We searched 9 crystals of three elements for one with a degree of spin polarisation near the Fermi level of 85.22 %, to within 2.00 %. Candidates were calculated one after the other with LDA in FLEUR MaX-R8.1. We did not relax the structures again. They had already been relaxed with PBE. Before the search, the mean atomic mass of each candidate was already available. It is listed below.

| candidate | mean atomic mass (u) |
|---|---|
| MnCd3O4 (Pm-3m) | 57.0 |
| Mn3NiTe4 (C2/m) | 91.7 |
| Co3Ni2Pd5 (Cmmm) | 82.6 |
| CoNiMo (I4mm) | 71.2 |
| CaCoO2 (P4/mmm) | 32.8 |
| Mn3CrTe4 (C2/m) | 90.9 |
| CoNiRu (I4mm) | 72.9 |
| FeCoNi (I4mm) | 57.8 |
| Fe5Co3Ni2 (Cmmm) | 57.3 |

In earlier results for crystals of three elements, the mean atomic mass and the degree of spin polarisation near the Fermi level mostly move in opposite directions, so that a higher mean atomic mass goes with a lower degree of spin polarisation near the Fermi level. We use this to pick candidates.

A first calculation for Mn3NiTe4 gives 33.55 %. This is below the target, so we turned to FeCoNi, whose mean atomic mass of 57.8 u is lower. Its result is 69.11 %. The result falls short of the target, which points to a crystal with a lower mean atomic mass. For Fe5Co3Ni2, with 57.3 u, the value is 72.75 %. Too low a value calls for a lower mean atomic mass. The next candidate is MnCd3O4, at 57.0 u, and it gives 84.67 %. That matches the target of 85.22 %, so this is the crystal sought, found after four runs.